Our aim is a surface energy of 0.394 J/m² for Al2BiAs (P3m1), within 0.004 J/m². The setting to vary is the thickness of a film with (11-20) faces, and each run is a PBE calculation in the unnamed plane-wave code. Runs can be done at 6.4, 8.6, 10.7 and 12.8 Å, but not at any setting in between or beyond.

The first run, at 12.8 Å, gives 0.310 J/m². Starting at one end of the range gave a value below what we want. From here the search can only go one way, so we try 10.7 Å. The result is 0.328 J/m².

The change helped, just not enough, so we push on to 8.6 Å. The result there is 0.330 J/m². We are getting closer but are not there yet. A run further on, at 6.4 Å, gives 0.394 J/m². This lies within the tolerance, and we stop here after four runs.